Tuning the mean nearest-neighbour distance of Sn2TeSe (single layer) by biaxial strain in its plane

The aim was to find the biaxial strain in its plane at which the mean nearest-neighbour distance of Sn2TeSe (single layer) came to 2.8201 Å, within 0.0010 Å. The runs used r2SCAN-L in VASP. Only a fixed set of settings was available for the simulations: -2.4, -1.2, 0, +1.2 and +2.4 %.

The initial run was made at 0 % and gave 2.8164 Å.

Too low, and with only one point the direction was unknown. A second run at -2.4 % gave 2.8298 Å.

Drawing a straight line through the two latest results suggested about -0.7 %. The nearest setting, -1.2 %, gave 2.8226 Å.

The target of 2.8201 Å lay between the results for -1.2 % and 0 %, two neighbouring settings, but neither came within the tolerance. The closer of the two was -1.2 %, at 2.8226 Å. A straight line between the two results reached the target at about -0.7 %.